### Adjusting share of Ag replaced by Pb to reach a target density of states near the Fermi level in Ag3Sb (Pmmn)

For Ag3Sb (Pmmn), the share of Ag replaced by Pb is sought at which the density of states near the Fermi level equals 0.218 states/eV per atom to within 0.004 states/eV per atom. The calculations employ revPBE and were run in SIESTA 5.4.2. All calculations start from structures that had previously been relaxed with PBEsol. The runs are restricted to 0, 4.17, 8.33 and 16.67 %, and no other settings are available.

The initial run was made at 8.33 % and produced 0.287 states/eV per atom. As the value is too high and the direction of the dependence is not yet known, a second run followed at 4.17 %, with the result 0.246 states/eV per atom. A linear estimate from the last two results places the target at about 1.3 %. The run was made at 0 %, the closest setting available, and yielded 0.219 states/eV per atom. This value agrees with the target of 0.218 states/eV per atom within the tolerance, and the search ends here.